## Screening crystals of space group P1 for a target effective hole mass

The aim is to find which of 14 crystals of space group P1 has an effective hole mass of 1.593 mₑ, within 0.100 mₑ. The effective hole mass is calculated with PBEsol in GPAW, one candidate at a time.

Earlier calculations provide the minimum direct gap for every candidate. These values are collected in the following table.

```json
[
  {"candidate": "Si2As3PO14", "minimum direct gap (eV)": 2.75},
  {"candidate": "TeH2O3", "minimum direct gap (eV)": 3.60},
  {"candidate": "HfSiCO6", "minimum direct gap (eV)": 4.65},
  {"candidate": "Al5InAs3P3", "minimum direct gap (eV)": 1.49},
  {"candidate": "ScAlGa4In2Se12", "minimum direct gap (eV)": 0.85},
  {"candidate": "Si10Ge5Sn", "minimum direct gap (eV)": 0.42},
  {"candidate": "SiGeSnO6", "minimum direct gap (eV)": 3.07},
  {"candidate": "BaPb2As2O8", "minimum direct gap (eV)": 3.55},
  {"candidate": "ZrHf2Si3N8", "minimum direct gap (eV)": 2.60},
  {"candidate": "Zr3HfSe8", "minimum direct gap (eV)": 0.60},
  {"candidate": "ZnGa2CdCu2S6", "minimum direct gap (eV)": 0.46},
  {"candidate": "Ge6Te5S", "minimum direct gap (eV)": 0.56},
  {"candidate": "GeSeS", "minimum direct gap (eV)": 1.85},
  {"candidate": "Na6AsPSe4S4", "minimum direct gap (eV)": 0.97}
]
```

The search is guided by a trend seen in earlier results for crystals of space group P1, where a larger minimum direct gap mostly comes with a larger effective hole mass.

1. We begin with Zr3HfSe8, for which the calculation gives 0.261 mₑ.
2. Since the last result is too low, ZrHf2Si3N8 is chosen next for its larger minimum direct gap of 2.60 eV. The calculation gives 1.537 mₑ.

This is the crystal the search was looking for, so no further candidates need to be checked.